This search covers 10 crystals that contain niobium. The aim is a mean nearest-neighbour distance of 2.1798 Å, with a tolerance of 0.0300 Å, and the mean nearest-neighbour distance is computed with PBEsol in Quantum ESPRESSO for one candidate at a time. To guide the choice, the table gives the mean atomic mass of every candidate, which we already have.

```
candidate             mean atomic mass (u)
NbWSi4 (I4_1/amd)                       65
Nb3Zn (Pmm2)                            86
NbMo3C2N2 (P3m1)                        54
Sr2NbRuO6 (P4/mmm)                      47
NbVO4 (I4_1md)                          35
YNbCoAu (Amm2)                         109
Ta2Nb2AsP3 (Cm)                         89
LiNbO3 (Amm2)                           30
Sc2TaNbFe2Ru2 (P4mm)                    85
Nb2CN (Imm2)                            53
```

Among crystals that contain niobium, a higher mean atomic mass has mostly gone together with a larger mean nearest-neighbour distance in earlier results. That trend helps decide which candidate to try next. We started with Nb3Zn, which gives 2.6467 Å. The result is above the target, which points to a crystal with a lower mean atomic mass. Next is Sr2NbRuO6 (47 u), giving 2.1142 Å. The last two results define a straight line that reaches the target at a mean atomic mass of about 52 u. Among those left, Nb2CN is closest (53 u), and its result is 2.1915 Å. Nb2CN meets the target with 2.1915 Å, after three runs.